Tuning the minimum direct gap of WMoSe4 (P-3m1) by pressure

Calculations with rev-vdW-DF2, done in Quantum ESPRESSO, are used to find the pressure at which the minimum direct gap of WMoSe4 (P-3m1) comes to 1.31 eV, within a tolerance of 0.01 eV. For reference, the available settings are 0, 1.5, 3 and 6 GPa, and no others.

The first run, at 0 GPa, gives 1.28 eV. Since the first run already used the outermost setting and fell short, only one side of the range is left to try. With 3 GPa, the value comes out at 1.35 eV.

A linear estimate based on the two most recent runs points to about 1.3 GPa. Running at the nearest setting, 1.5 GPa, gives 1.31 eV. This falls within the tolerance, so the search is complete.

All runs described so far appear in the following table, in the order they were carried out.

```
pressure (GPa)  minimum direct gap (eV)
0                                  1.28
3                                  1.35
1.5                                1.31
```